I sought the biaxial strain in the (001) plane at which the minimum direct gap of NbAlO4 (Cmmm) reaches 3.348 eV within 0.006 eV, using HSE06@PBE calculations in GPAW 26.7.0. For the geometries, I used structures relaxed beforehand with a different method, PBE. Calculations can be carried out only at the following settings: -1, 0, +1 and +2 %.

I started the search at 0 %, which gave 3.390 eV.

The result is too high, but one point cannot show the direction of change, so I added a run at +1 %. This gave 3.348 eV. The result agrees with the target within the tolerance, and the search was complete after two runs.